PET-OMat-S calculations in UPET, one candidate at a time, seek a maximum zone-centre phonon frequency without LO shift of 337.5 cm⁻¹ (within 10.0 cm⁻¹) among 9 crystals with the fluorite structure. For each candidate, the bulk modulus from earlier calculations is as follows.

```
candidate  bulk modulus (GPa)
HfO2                   247.29
CoSi2                  177.81
TiO2                   243.82
CoCu2                  107.70
NiCu2                  118.39
ZrO2                   235.59
NiGe2                  107.88
LuH2                    88.48
CuSn2                   65.69
```

In earlier results for crystals with the fluorite structure, the maximum zone-centre phonon frequency without LO shift is mostly higher where the bulk modulus is higher. Candidates are chosen accordingly.

The search starts with NiGe2, whose maximum zone-centre phonon frequency without LO shift comes out as 198.6 cm⁻¹.

Since the value is too low, the search moves to a higher bulk modulus: NiCu2 (118.39 GPa), giving 264.4 cm⁻¹.

This is too low, so a crystal with a higher bulk modulus comes next: CoSi2, with 177.81 GPa. It gives 341.9 cm⁻¹.

The value falls inside the tolerance, so the search stops with this crystal.